**A survey of films that contain germanium for a prescribed ionisation energy**

The aim here is to identify, among 9 films that contain germanium, a crystal whose ionisation energy equals 4.614 eV within 0.090 eV. Candidates are calculated one after another with PBEsol in VASP. For each candidate, the band gap has been determined in earlier calculations. These values are collected below.

| candidate | crystal structure | film | band gap (eV) |
|---|---|---|---|
| GeSn4Te4Se(11-20) | R3m | 6.5 Å | 0.292 |
| Hg5Si2Ge3S5(11-20) | – | 9 Å, Si at the surface | 0.518 |
| GeSn(110) | zinc blende | 6.5 Å, H-capped | 0.905 |
| Si3GeSn2(100) | Imm2 | 8.2 Å, H-capped | 0.843 |
| ZrGeO4(100) | I-4m2 | 7.6 Å | 2.790 |
| GeTe(11-20) | R3m | 22.9 Å | 0.429 |
| GeO2(001) | Pbcn | 4.8 Å | 3.407 |
| Si3Ge2(110) | C2/m | 7.7 Å, H-capped | 1.403 |
| Ge5C(100) | I-4m2 | 5.6 Å, H-capped | 0.173 |

Previous results for films that contain germanium indicate that the ionisation energy is mostly higher where the band gap is larger. This relation informs the selection.

For GeSn4Te4Se(11-20), the first candidate, the calculation yields 4.503 eV. The result lies below the target. A candidate with a larger band gap is therefore selected, namely GeTe(11-20), at 0.429 eV, and its calculation yields 4.646 eV. With this value, the crystal meets the target of 4.614 eV and the search is complete after two runs.